**Crystals of space group P3m1: identification of a crystal with a target minimum direct gap**

Among 12 crystals of space group P3m1, one with a minimum direct gap of 0.612 eV (tolerance 0.100 eV) is sought. Each candidate is calculated in turn at the LAK level in VASP.

Values of mean nearest-neighbour distance for each candidate, from earlier calculations, are listed below.

\begin{tabular}{lr}
\hline
candidate & mean nearest-neighbour distance (Å) \\
\hline
Si2Sn & 2.4927 \\
Al2InN3 & 1.9255 \\
Zr2HfPb3O9 & 2.1249 \\
AlIn2N3 & 2.0328 \\
AlB2PN2 & 1.6610 \\
GaAlN2 & 1.9153 \\
AlGaIn2N4 & 2.0109 \\
GaIn3N4 & 2.0987 \\
Si3Ge2Sn & 2.4559 \\
AlGaIn2As4 & 2.5565 \\
AlGaIn2P4 & 2.4525 \\
InAlN2 & 1.9614 \\
\hline
\end{tabular}

Earlier results show that minimum direct gaps of crystals of space group P3m1 mostly fall as their mean nearest-neighbour distances rise. The choice of candidates follows this.

For Zr2HfPb3O9, the first candidate, the calculated minimum direct gap is 3.652 eV. Since the value is above the target, AlGaIn2As4 is chosen next for its larger mean nearest-neighbour distance of 2.5565 Å. It yields 0.515 eV. This crystal is the one sought, and the search ends.